## Strain normal to the plane of Re2MoSe4 (P1) as a function of biaxial strain in the (001) plane

At which biaxial strain in the (001) plane does the strain normal to the plane of Re2MoSe4 (P1) equal 0.22 %, within 0.02 %? PBEsol calculations in VASP 6.6.1 are used to answer this. Runs are available at -1.6, -0.8, +0.8 and +1.6 % and at no intermediate or further settings.

The run at -0.8 % is the first and gives 0.10 %.

It is known that a crystal that is stretched in a plane usually gets thinner across it. With the current value too low, this points to -1.6 % as the next setting. The run gave 0.21 %. Since this is close enough to 0.22 %, the search is complete.